The target is a mean nearest-neighbour distance of 1.9692 Å for B2AsP (P3m1), with a tolerance of 0.0020 Å. The biaxial strain in the (0001) plane is varied, and each setting is calculated with PBEsol in CP2K 2026.2. Only the values -2.4, -1.2, 0, +1.2 and +2.4 % can be sampled in the calculations.

A first run at 0 % yields 1.9922 Å. The last value was too high. It is known that stretching a crystal usually moves its atoms apart. This points to −1.2 % as the next setting. The run gave 1.9808 Å. The last two runs, joined by a straight line, point to about −2.4 %. At −2.4 %, the nearest available setting, the result is 1.9694 Å. This result lies close enough to the target of 1.9692 Å. The search stops after three runs.

For reference, every run is listed below in the order it was made.

| strain (%) | mean nearest-neighbour distance (Å) |
|---|---|
| 0 | 1.9922 |
| −1.2 | 1.9808 |
| −2.4 | 1.9694 |